**Strain along [001] under uniaxial stress and the uniaxial stress of IrO2 (rutile)**

We search for the strain along [001] under uniaxial stress that brings the uniaxial stress of IrO2 (rutile) to 11.031 GPa within 1.000 GPa, using LDA in SIESTA. We can run calculations only at -2, -1, +1 and +2 %.

Starting at +1 %, the result is 5.964 GPa.

The current result is too low, and more stretching needs more tensile stress. The search therefore tries +2 % next and obtains 11.583 GPa. The result lies within the tolerance, which ends the search after two runs.